We want to find the shear strain between [11-20] and [1-100] at which SiC (P6_3mc) has a minimum direct gap of 4.187 eV, within 0.008 eV. The runs are done with G0W0@PBE, using VASP 6.6.1. The geometry of each crystal comes from an earlier relaxation with PBEsol. The calculations are limited to a fixed set of settings, namely 0, +1.2, +2.4 and +3.6 %, and no values in between are available.

We begin at 0 % and obtain 4.288 eV. With the first run at one end of the range and its value too high, there is only one direction left to search. +2.4 % comes next and yields 4.184 eV. The result is close enough to the target of 4.187 eV, and no further runs are needed.